Which of 10 crystals of space group R-3m has a Debye temperature of 763 K? A deviation of up to 20 K is accepted. The Debye temperature is computed with PBEsol in VASP, for one crystal after another. Each candidate has a volume per atom from earlier calculations. These values are collected in the following table.

| candidate | volume per atom (Å³) |
|---|---|
| Sr2AsBr | 32.1 |
| Ca2AsI | 29.9 |
| ZrTiN2 | 10.6 |
| KScTe2 | 31.4 |
| MgPd | 16.1 |
| Y2ScAlN4 | 12.0 |
| MgZn3Ge2O8 | 10.3 |
| HfTi2B6 | 8.9 |
| K4CdBi2 | 45.7 |
| CsYS2 | 28.0 |

The choice of candidates is guided by earlier results for crystals of space group R-3m. In these, the Debye temperature is mostly lower when the volume per atom is larger. The first calculation is for MgPd. The Debye temperature is 282 K. This result is too low. The next candidate therefore has a smaller volume per atom. It is HfTi2B6, with a volume per atom of 8.9 Å³. Its result is 958 K. The last two results define a straight line in volume per atom. This line meets the target near 11.0 Å³. ZrTiN2 is nearest to that, at 10.6 Å³, and gives 767 K. The sought crystal has been found. No further candidates are checked.